## Searching over pressure for a target lattice parameter b in Si5Ge7 (Cm)

The aim here is to find the pressure that gives Si5Ge7 (Cm) a lattice parameter b of 3.9074 Å, within 0.0040 Å. I ran the calculations with PET-OMAD-S in UPET. Runs can be done at 0, 1, 2 and 3 GPa and at no other setting.

I started at 3 GPa, which gave 3.8678 Å. The value so far is too low. Since pressure usually shortens the lattice parameters, I moved to 1 GPa, which gave 3.8995 Å. The last step went the right way but not far enough, so I went on to 0 GPa. It gave 3.9172 Å. No setting met the tolerance. The target of 3.9074 Å lies between the results for 0 GPa and 1 GPa, which are neighbouring settings, but neither result is close enough. The closer of the two is 1 GPa, at 3.8995 Å. A straight line between the two results reaches the target at about 0.6 GPa.